Finding the pressure that gives Fe2Ni3Pt3 (Cmmm) a target lattice parameter c

We want to find the pressure at which Fe2Ni3Pt3 (Cmmm) has a lattice parameter c of 3.56 Å, to within 0.01 Å, using PBE in VASP. The calculations can only be carried out at 0, 5, 10, 15 and 20 GPa, so the answer has to come from among these settings.

Starting from 0 GPa, the result is 3.64 Å.

Our current value is too high. Physics points the way here: pressure usually shortens the lattice parameters. Following that, we moved to 10 GPa and obtained 3.58 Å.

Drawing a straight line through the last two results puts the target near 13.3 GPa, so we run at 15 GPa, the closest setting available, and get 3.56 Å.

That is close enough to the target of 3.56 Å, and no further runs are needed.